The aim is to find, among 9 crystals of space group Pm, one whose effective hole mass equals 0.14 mₑ within 0.02 mₑ. Candidates are calculated one at a time with PW91, using GPAW. The geometries entering these calculations had been relaxed with PBE.

The band gap of each candidate is known from earlier calculations and is listed below.

```
candidate      band gap (eV)
AlGaBP3                  0.9
Al2BP3                   0.9
AlGa3B2P6                0.9
Si5GeN8                  3.9
Al3GaB2P6                0.9
Ga2BP3                   0.8
Al3GaIn4As2P6            0.4
Mg3Zn4CdO8               1.3
Mg3CdHg2Te6              0.5
```

For crystals of space group Pm, earlier results indicate that the effective hole mass is mostly larger where the band gap is larger. This trend guides the search.

For Mg3Zn4CdO8, the first candidate, the effective hole mass comes out as 0.77 mₑ.

Being above the target, the result calls for a smaller band gap. The next candidate, Al3GaIn4As2P6 at 0.4 eV, gives 0.15 mₑ.

The search is thus complete after two runs, with this crystal as the result.